This part of the data set asks at which biaxial strain in the (0001) plane the Poisson's ratio of SnS2 (CdI2 type) reaches 0.224, within 0.001. The answer comes from calculations with PBE+D3(BJ) in Quantum ESPRESSO. Within this data set, results can only be looked up at -1.6, -0.8, 0, +0.8 and +1.6 %.

The first run, at 0 %, gives 0.233. The result lies above the target. To learn which way to go, a second run is made at -0.8 %, giving 0.241. A linear estimate from the last two runs gives about +0.90 %. The next run is therefore at +0.8 %, the nearest available setting, and the result is 0.230. Following a straight line through the two most recent runs, the target would be met at roughly +1.67 %. At +1.6 %, the nearest setting, the result is 0.224. Since this falls within the tolerance, the search is complete.